I search for the pressure that gives KCdF3 (cubic perovskite) a minimum direct gap of 8.4 eV, within 0.1 eV. The runs use PBE0@PBE in GPAW 26.7.0. For the structures, I rely on relaxations done with r2SCAN before the present calculations. Keep in mind that the setup allows 0, 3, 6 and 12 GPa and nothing else.

The first run, at 0 GPa, gives 7.8 eV.

A value below the target came from the very first run, which used an extreme setting. Only the settings on the opposite side are left, and 6 GPa is tried next, giving 8.4 eV.

This lies within the tolerance, so I stop the search.